Choosing a crystal with a set band gap from a group of films with (001) faces that contain oxygen

The task was to find which of 12 films with (001) faces that contain oxygen had a band gap of 3.45 eV, within 0.10 eV. The band gap was calculated with LDA in CP2K 2026.2 for one candidate at a time.

Before the search, the mean nearest-neighbour distance of each candidate was collected from earlier calculations:

| candidate | crystal structure | film | mean nearest-neighbour distance (Å) |
|---|---|---|---|
| VO2(001) | rutile | 5.6 Å | 1.7648 |
| KSClO3(001) | – | 7 Å, S at the surface | 1.7487 |
| Al2Ge2O7(001) | C2/c | 4.6 Å | 1.6795 |
| CdO(001) | rock salt | 7.1 Å | 2.3281 |
| CaMoO4(001) | I4_1/a | 8.5 Å | 1.8708 |
| Al2O3(001) | C2/m | 10.9 Å | 1.7469 |
| SnO2(001) | Fd-3m | 4.5 Å | 2.0221 |
| MgZnCdO3(001) | – | 9 Å, Cd at the surface | 2.0943 |
| Zr3Si3Se4O8(001) | – | 8 Å, Se at the surface | 1.8648 |
| Ti2SO3(001) | – | 9 Å, S at the surface | 1.8862 |
| NaSbO2(001) | C2/c | 8.7 Å | 2.0535 |
| Mg2ZnO3(001) | – | 9 Å, Mg at the surface | 2.0282 |

Earlier results showed a trend for films with (001) faces that contain oxygen: those with a larger mean nearest-neighbour distance mostly had a smaller band gap. This guided which candidate was tried.

For the first candidate, CdO(001), the band gap was 0.00 eV. Since the result was below the target, I moved to a smaller mean nearest-neighbour distance and took Zr3Si3Se4O8(001) (1.8648 Å). This gave 0.33 eV. This was too low, so a crystal with a smaller mean nearest-neighbour distance was chosen next: Al2Ge2O7(001), whose mean nearest-neighbour distance was 1.6795 Å. It gave 3.48 eV. This matched the target of 3.45 eV, and the search was stopped.